Calculations with PBE in Quantum ESPRESSO are used to determine the pressure at which LaAlO3 (cubic perovskite) has a density of 6.740 g/cm³, to within 0.020 g/cm³. No settings other than 0, 3, 6, 9 and 12 GPa were considered in the runs.

A first calculation at 0 GPa gives a value of 6.387 g/cm³. The current value is too low, and the physics offers a clear guide here: pressure raises the density. Following this, the search turns to 3 GPa, where the value is 6.485 g/cm³.

A linear estimate from the last two results places the target near 10.8 GPa. We therefore run at 12 GPa, the closest available setting, and obtain 6.752 g/cm³. That result is close enough to the target, so no further runs are needed. In total the search took three runs.